Here is the search for a band gap of 1.440 eV, within 0.030 eV, among 13 crystals that contain aluminium. Each candidate was calculated in turn with PBEsol+D3 in PySCF 2.15.1. These calculations start from structures that had already been relaxed with PBEsol.

Each candidate's mean atomic mass was known in advance:

| candidate | structure | mean atomic mass (u) |
|---|---|---|
| Al2Ga2As3P | Pm | 56 |
| GaAlP2 | Pmn2_1 | 40 |
| AlBBiAs | R3m | 80 |
| Al2Ga2AsP3 | Pm | 45 |
| AlP | wurtzite | 29 |
| AlGaAsP | Pm | 51 |
| Al2GaAs2P | P3m1 | 51 |
| Al3SbAs2 | I-4m2 | 59 |
| Al2Se3 | R3 | 58 |
| Al6AsP5 | P3m1 | 33 |
| Al4SbAs3 | Pmm2 | 57 |
| AlIn3P4 | P-4m2 | 62 |
| Al6Sb2As3P | C2 | 55 |

Among crystals that contain aluminium, a higher mean atomic mass has mostly gone with a smaller band gap in earlier results. That steered which candidate I picked next. Starting with AlGaAsP, I got a band gap of 1.184 eV. The value was below the target. Going to a lower mean atomic mass meant Al2Ga2AsP3, at 45 u, which gave 1.233 eV. Too low, so I picked GaAlP2, whose mean atomic mass of 40 u is lower. Its result was 1.457 eV. That matches the target of 1.440 eV, so the search among the crystals ended here after three runs.